Take Ge3C (C2/m). We change its share of Ge replaced by Sb until the density of states near the Fermi level is 0.145 states/eV per atom, within 0.003 states/eV per atom. The calculations are r2SCAN, done in the unnamed code. There are runs at 0, 3.33, 8.33 and 16.67 %. Those are the only settings we can use.

First try: 3.33 %. That gives 0.095 states/eV per atom. We are below the target. To learn which way to move, we run at 8.33 %. The result is 0.137 states/eV per atom. Right direction, too small a step. We push on to 16.67 %. The result is 0.144 states/eV per atom. This is close enough to 0.145 states/eV per atom. We are done, after three runs.